## Finding among films that contain gallium a crystal with a given ionisation energy

The target is an ionisation energy of 5.83 eV, within 0.10 eV, and the candidates are 9 films that contain gallium. Calculations with HSE06@PBE in GPAW 26.7.0 are run for one candidate after another. Before these calculations, the structures had been relaxed with a different method, PBE.

Earlier calculations provide the band gap for every candidate, as shown in the following table.

| candidate | crystal structure | film | band gap (eV) |
|---|---|---|---|
| Al2Ga3As5(100) | Imm2 | 8.1 Å | 1.753 |
| Al2GaAs3(100) | Imm2 | 8.1 Å | 1.824 |
| Ga4As3P(010) | Cm | 8.0 Å | 1.741 |
| GaAlP2(11-20) | R3m | 5.8 Å | 1.213 |
| AlGaTeO6(100) | P-42_1m | 9.1 Å | 2.735 |
| Ga5InAs3P3(10-10) | P31m | 18.1 Å | 1.588 |
| Ga3AsP2(11-20) | P3m1 | 5.9 Å | 1.081 |
| AlGaSbAs(010) | Cm | 8.4 Å | 1.537 |
| AlGaO3(0001) | – | 9 Å, Ga at the surface | 5.233 |

Among films that contain gallium, a larger band gap has mostly gone with a higher ionisation energy in earlier results. This trend guides the choice of candidates.

For the first candidate, AlGaTeO6(100), the calculation gives 9.12 eV. Since the value is too high, a candidate with a smaller band gap is chosen next. This is GaAlP2(11-20), whose band gap is 1.213 eV, and its result is 6.03 eV. The last two results, joined by a straight line, meet the target at a band gap of about 1.114 eV. Of the remaining crystals, Ga3AsP2(11-20) (1.081 eV) is closest. It gives 5.70 eV. At this point the workflow stops. The rule used to choose candidates, together with the results gathered, places the wanted band gap between 1.081 eV and 1.213 eV. None of the candidates not yet computed has a value in that interval, so no further run is started. The nearest result was that of Ga3AsP2(11-20), 5.70 eV.